### Tuning the mean nearest-neighbour distance of Sr2TiO4 (I4/mmm) through the biaxial strain in the (110) plane

The task was to set the biaxial strain in the (110) plane so that Sr2TiO4 (I4/mmm) had a mean nearest-neighbour distance of 2.096 Å, within 0.003 Å. Calculations with PW91 in SIESTA answered it. The answer had to come from runs at -2, -1, 0, +1 and +2 %. Those were the only settings allowed.

First we tried 0 %. That gave 2.125 Å. So far the result was too high. It is known that stretching a crystal usually moves its atoms apart. That pointed to -1 % as the next setting. The run gave 2.111 Å. A straight line through the last two runs reached the target at about -2.1 %. The nearest available setting was -2 %. It gave 2.097 Å. With 2.097 Å at -2 %, the target was met. In total we made three runs.